## Reaching a target volume per atom in Co3Pt (Cu3Au type) by varying the pressure

We want the pressure at which Co3Pt (Cu3Au type) has a volume per atom of 11.9 Å³. A deviation of up to 0.1 Å³ is acceptable. The calculations use SevenNet-l3i5 in SevenNet. Only the settings 0, 5, 10, 15 and 20 GPa are open to us.

The search starts at 0 GPa, which gives 12.2 Å³.

So far the value is too high. We know that pressure lowers the volume per atom. The search therefore moves to 5 GPa. The result is 11.9 Å³.

The target was 11.9 Å³. This result lies within the tolerance, so we stop after two runs.